Searching crystals of space group R-3m that contain nickel for a chosen Debye temperature

The question is which of 13 crystals of space group R-3m that contain nickel has a Debye temperature of 355.92 K, within 6.00 K. We calculate the Debye temperature with EAM in LAMMPS, one candidate at a time. The mean atomic mass of every candidate is known in advance, so here it is.

```
candidate	mean atomic mass (u)
Co2Ni2Cu	60
CoNi2Cu	60
FeNi2Pt2	113
Fe2CoNi	57
Ni3Pd	71
NiCu4	63
Fe5Co4Ni	57
Fe2NiPt	91
CoNiPt2	127
Al2Ni5Pt	68
NiCu2Pt	95
Co2Ni4Pd	66
FeNi2Au	93
```

Earlier results for crystals of space group R-3m that contain nickel show that those with a higher mean atomic mass mostly have a lower Debye temperature. That gives us a way to choose the next candidate.

First we calculate CoNiPt2. The result is 279.69 K.

Too low. We go to a lower mean atomic mass and take NiCu2Pt, whose mean atomic mass is 95 u. That gives 287.17 K.

The result is below the target, so we pick a crystal with a lower mean atomic mass, namely Ni3Pd at 71 u, and get 360.34 K.

That is within the tolerance, so this crystal is the one we were looking for, found after three runs.